The maximum zone-centre phonon frequency without LO shift of crystals that contain titanium and the search for a target value

The question is which of 11 crystals that contain titanium reaches a maximum zone-centre phonon frequency without LO shift of 236 cm⁻¹, with a tolerance of 20 cm⁻¹. MACE-MPA-0 calculations in MACE 0.3.16 test one candidate at a time.

Earlier calculations give the volume per atom of each candidate, as listed below.

| candidate | structure | volume per atom (Å³) |
|---|---|---|
| Ti2AlCu | I4/mmm | 15.371 |
| BaLaTiAlO6 | F-43m | 12.061 |
| HfTiPb2O6 | Fm-3m | 13.421 |
| TiTaGe2 | Pmm2 | 16.380 |
| LuTiSeO6 | P312 | 12.007 |
| NaLaTi2Se6 | Amm2 | 25.490 |
| SrCaTiSnO6 | Pmmm | 12.792 |
| ZrTiSi2 | Pmmm | 16.550 |
| Ti2Ta3NbC6 | C2 | 10.882 |
| Ca2TiTaO6 | Fm-3m | 12.435 |
| SrTi2SnS6 | P4/mmm | 21.469 |

For crystals that contain titanium, earlier results show that the maximum zone-centre phonon frequency without LO shift is mostly lower when the volume per atom is larger, so the next candidate is chosen with that in mind.

SrTi2SnS6 comes first. Its maximum zone-centre phonon frequency without LO shift is 398 cm⁻¹.

Too high, so the search moves to a larger volume per atom. NaLaTi2Se6, at 25.490 Å³, gives 229 cm⁻¹.

This crystal is the one that was looked for, so the search ends here.